The question here is which biaxial strain in the (001) plane brings the mean nearest-neighbour distance of AlP (zinc blende) to 2.4125 Å within 0.0020 Å. It is answered with PBE calculations in GPAW. At settings other than -1.5, 0, +1.5 and +3 %, no runs could be done.

The search begins at 0 %, and the result there is 2.3868 Å. Up to this point the value was too low. It is known that stretching a crystal usually moves its atoms apart, so the search moved to +1.5 % and obtained 2.3990 Å. The last two runs give a linear estimate of about +3.2 %. The nearest setting to this is +3 %, where the result is 2.4114 Å. This result, 2.4114 Å at +3 %, lies close enough to 2.4125 Å, and the search stops here.